At which biaxial strain in its plane does the film height of Bi2Te2Se (single layer) reach 7.155 Å, within 0.008 Å? This section answers the question with PBE+D3 calculations in CP2K. You may choose only among -0.75, 0, +0.75 and +1.5 %, since no other settings can be run.

The search begins with a run at 0 %, which gives 7.271 Å.

The result lies too high. One point alone does not show the trend, so we add a run at +1.5 %, which yields 7.158 Å. That is close enough to 7.155 Å, and no further runs are needed.